Which of 12 crystals that contain antimony has a maximum zone-centre phonon frequency without LO shift of 457.9 cm⁻¹, within 10.0 cm⁻¹? The maximum zone-centre phonon frequency without LO shift is calculated with PET-MAD-S 1.6 in UPET 0.3.1, one candidate at a time. The following table lists the volume per atom of the candidates. All values come from earlier calculations.

```
candidate    structure  volume per atom (Å³)
Ga3SbAsP            Cm                  23.7
Al2In2SbAs3         Pm                  27.0
MgGe2SnSb4          Cm                  26.4
Ga3In2Sb5         Imm2                  31.3
AlGa3SbP5          R3m                  22.1
Al2In4Sb5P        P3m1                  31.4
GaIn2BiSb2          Cm                  33.9
AlBSb2             R3m                  23.6
AlGa2SbN2        I-4m2                  15.9
Ga2SbP           P-4m2                  24.3
LaSb         rock salt                  35.1
Al2GaInSb4          Cm                  30.7
```

The choice follows a trend seen in earlier results for crystals that contain antimony. Those with a larger volume per atom mostly have a lower maximum zone-centre phonon frequency without LO shift.

Al2GaInSb4 is calculated first. It gives 310.8 cm⁻¹. Since the result is too low, MgGe2SnSb4 comes next. Its volume per atom of 26.4 Å³ is smaller. The calculation gives 222.8 cm⁻¹. The calculation for MgGe2SnSb4 moved away from the target. So the rule based on the volume per atom does not always hold. The search proceeds. Since the result is too low, AlGa2SbN2 comes next. Its volume per atom of 15.9 Å³ is smaller. The calculation gives 694.5 cm⁻¹. A straight line through the last two results puts the target at a volume per atom of about 21.2 Å³. Of the crystals left, AlGa3SbP5 comes nearest, with 22.1 Å³. It gives 452.5 cm⁻¹. This meets the target of 457.9 cm⁻¹, so the search ends here.